### Matching a required volume per atom within crystals that contain zinc

Of 10 crystals that contain zinc, which reaches a volume per atom of 18.8 Å³, within 0.6 Å³? Calculations with r2SCAN in the unnamed plane-wave code answer this, one candidate at a time. Known mean atomic mass of the candidates:

| candidate | mean atomic mass (u) |
|---|---|
| RbZnF3 (cubic perovskite) | 41.6 |
| Zn3PbTe4 (P-43m) | 114.2 |
| Zn4TeSe3 (P3m1) | 78.3 |
| CaZnBiF (P4/nmm) | 83.4 |
| ZnCdAs4 (F222) | 79.6 |
| V2Zn5In (C222) | 68.0 |
| MgZn2S3 (Pmm2) | 41.9 |
| ZnGa2SiO6 (P4/mmm) | 32.9 |
| Ca3Zn2CdSe3S3 (P31m) | 58.0 |
| ZnCdTeSe (R3m) | 96.1 |

Within crystals that contain zinc, earlier results show mean atomic mass and volume per atom mostly rising together, a higher mean atomic mass with a larger volume per atom. This guides the search.

1. The search starts with Ca3Zn2CdSe3S3, which gives 27.9 Å³.
2. Too high. Next is a crystal with a lower mean atomic mass: RbZnF3, at 41.6 u. It gives 13.9 Å³.
3. The last two results, joined by a straight line, suggest a mean atomic mass of about 47.3 u. The nearest candidate still available is MgZn2S3 at 41.9 u. It gives 20.6 Å³.

After three runs, no crystal was found. The results so far and the guiding rule place the mean atomic mass of the wanted crystal between 41.6 u and 41.9 u. None of the remaining candidates lies in this interval. The nearest value was that of MgZn2S3, 20.6 Å³.